Using PBE in GPAW, we search for the pressure at which the volume per atom of Ta (bcc) equals 18.31 Å³ within 0.08 Å³. The settings you can choose from are 0, 5, 10 and 20 GPa, and nothing in between can be run.

We start at 5 GPa and get 17.83 Å³.
So far the value is too low. Since pressure lowers the volume per atom, the next run uses 0 GPa, which gives 18.28 Å³.
This is within the tolerance, so the search ends here.